Using PBEsol in VASP 6.6.1, we search for the strain along [001] under uniaxial stress that gives Sn4PbS5 (I4/mmm) a transverse strain of 0.19 %, within 0.02 %. The settings available for the runs were -2, -1, +1 and +2 %, and no others.

We start at +2 %, which gives -0.19 %. The value so far is too low. Since a crystal that is stretched in one direction usually shrinks across it, the next setting should lie on the side that corrects this, so we try -1 %, which gives 0.09 %. Going by a straight line through the last two runs, the target lies at about -2.1 %. So the next run is at -2 %, the nearest possible setting, which gives 0.19 %. With this result inside the tolerance, we can stop the search.

Below is the full list of runs from this part of the work, in chronological order.

```
strain (%)  transverse strain (%)
2                           -0.19
-1                           0.09
-2                           0.19
```